# Which of the crystals that contain gallium has the wanted maximum zone-centre phonon frequency without LO shift

The task is to find, among 15 crystals that contain gallium, one with a maximum zone-centre phonon frequency without LO shift of 952 cm⁻¹ within 20 cm⁻¹. Each candidate is calculated in turn with MACE-MPA-0 in MACE 0.3.16.

For each candidate, earlier calculations provide the mean nearest-neighbour distance:

| candidate | mean nearest-neighbour distance (Å) |
|---|---|
| Al4GaSb2As3 (R3m) | 2.517 |
| Ga2Fe3Co3Ag2 (P4mm) | 2.571 |
| Zn2Ga3InO8 (R-3m) | 2.030 |
| GaIr3Ge2 (P6/mmm) | 2.572 |
| GaCuPtAs (P3m1) | 2.562 |
| SrLuGaO4 (I4mm) | 2.058 |
| GaInBN3 (Cm) | 1.779 |
| Ca3GaO (Pm-3m) | 2.603 |
| Al5GaN6 (P31m) | 1.908 |
| ZrZn2Ga (P4/mmm) | 2.849 |
| ScGa4Mo2 (I4/mmm) | 2.630 |
| Cr6AlGa (Pm-3) | 2.357 |
| LiGaS2 (R3m) | 2.426 |
| MgScGaO4 (Imma) | 2.028 |
| Lu2AlGaS5O (Cm) | 2.306 |

Among crystals that contain gallium, a larger mean nearest-neighbour distance has mostly gone with a lower maximum zone-centre phonon frequency without LO shift in earlier results, so the search uses this as a guide. The first candidate is GaCuPtAs, with a maximum zone-centre phonon frequency without LO shift of 210 cm⁻¹. That is too low, so a crystal with a smaller mean nearest-neighbour distance comes next: GaInBN3, with a mean nearest-neighbour distance of 1.779 Å. It gives 962 cm⁻¹. Here the crystal meets the target of 952 cm⁻¹, and no further candidates need checking.